The strain normal to the plane of Si7Ge3 (R3m) as the biaxial strain in the (010) plane is varied

The task is to find the biaxial strain in the (010) plane at which Si7Ge3 (R3m) has a strain normal to the plane of 1.1 %, to within 0.1 %, using calculations with PET-OMAD-S in UPET. For this task, the runs have been set up at -1.6, -0.8, +0.8 and +1.6 % and at no other settings.

As a starting point we take -0.8 %, and the result is 0.5 %.
Our current result is too low, and we know that a crystal that is stretched in a plane usually gets thinner across it. This tells us which side of the range to search, and the next run, with -1.6 %, gives 1.1 %.
That is close enough to the target of 1.1 %, and the search stops after two runs.